Which of 11 zinc-doped crystals that contain nitrogen attains a substitution energy of 5.555 eV, within a tolerance of 0.100 eV? Candidates are calculated in turn, at the r2SCAN level in the unnamed code.

For each candidate the change in volume per atom has been computed before, and the results are set out here.

```
candidate,crystal structure,defect,change in volume (%)
AlGaB4N6,Cm,"Zn-doped, cell of 72 atoms",0.2
Al2Ga4P5N,C2,"Zn-doped, cell of 36 atoms",0.0
Sc3Ga2InN6,Cm,"Zn-doped, cell of 24 atoms",0.6
Y3In2N5,R-3m,"Zn-doped, cell of 30 atoms",-0.8
SiN2,Pa-3,"Zn-doped, cell of 48 atoms",1.4
WN,WC type,"Zn-doped, cell of 36 atoms",0.0
YGa2N3,P3m1,"Zn-doped, cell of 24 atoms",0.5
NbN,NiAs type,"Zn-doped, cell of 36 atoms",-0.2
Al2Ga4PN5,P3m1,"Zn-doped, cell of 48 atoms",0.1
Sc4Al2GaInN8,P2/m,"Zn-doped, cell of 32 atoms",1.1
MoN,P6_3mc,"Zn-doped, cell of 48 atoms",0.0
```

For zinc-doped crystals that contain nitrogen, previous results indicate that the substitution energy tends to be higher when the change in volume per atom is larger. This tendency informs which candidate is tried. The first candidate is Zn-doped Sc4Al2GaInN8, whose substitution energy comes out at 3.538 eV. As the result falls short of the target, the next candidate should have a larger change in volume per atom. Zn-doped SiN2, with 1.4 %, yields 5.584 eV. The result agrees with the target of 5.555 eV to within the tolerance, so this crystal is the one required.